## Matching a set Debye temperature within a group of crystals of three elements

Calculations with PET-MAD-S 1.6 in UPET 0.3.1 search 12 crystals of three elements for a Debye temperature of 699.9 K, within 20.0 K. One candidate is calculated at a time. For all candidates, the mean atomic mass is known in advance. The values are as follows.

| candidate | structure | mean atomic mass (u) |
|---|---|---|
| IrMoO5 | Pmma | 52.6 |
| CdSiAs2 | P3m1 | 72.6 |
| Zr2HfN3 | I4/mmm | 67.2 |
| Si2Ge3C | Imm2 | 47.7 |
| TiCu4Pt | F-43m | 82.9 |
| Sn2Sb2Te5 | P-1 | 124.3 |
| AlIn2Sb3 | I-4m2 | 103.7 |
| GeSnPb2 | Pmm2 | 151.4 |
| Cu4Br3Cl | Pm-3m | 66.2 |
| InAlN2 | P4/mmm | 42.5 |
| RuSiGe | P4/nmm | 67.3 |
| GeSn6Pb9 | R3m | 165.6 |

Among crystals of three elements, a higher mean atomic mass mostly goes with a lower Debye temperature, according to earlier results. The search made use of this.

First, CdSiAs2 is tried. It gives a Debye temperature of 247.6 K. This is too low. A crystal with a lower mean atomic mass is next. This is InAlN2, with a mean atomic mass of 42.5 u. It gives 701.3 K. This crystal is the one sought. The search needed two runs in total.